The question here is at which biaxial strain in the (100) plane the density of HfTa3NbC5 (I4mm) reaches 12.95 g/cm³, within 0.03 g/cm³. We answer it with PBEsol calculations in VASP. Runs can only be done at the following settings: -1.5, -0.75, 0, +0.75 and +1.5 %.

Our first run is at +0.75 %, with a result of 12.84 g/cm³. The value so far is too low. Since stretching a crystal usually lowers its density, the next setting to try is 0 %, and it gives 12.97 g/cm³. That lands within the tolerance, so we are done after two runs.